# Setting the density of MgZn2O3 (Cm) by biaxial strain in the (100) plane

At what biaxial strain in the (100) plane does the density of MgZn2O3 (Cm) reach 4.603 g/cm³, within 0.007 g/cm³? We answer this with PBEsol calculations in VASP. Only 0, +1.2, +2.4 and +3.6 % can be used as settings for the runs.

The run at 0 % comes out at 4.740 g/cm³.

The value so far is too high. Since stretching a crystal usually lowers its density, the next run uses +1.2 %, which gives 4.692 g/cm³.

A straight line through the last two runs reaches the target at about +3.4 %. The nearest available setting is +3.6 %, which gives 4.601 g/cm³.

That is within the tolerance of the target, so the search stops here.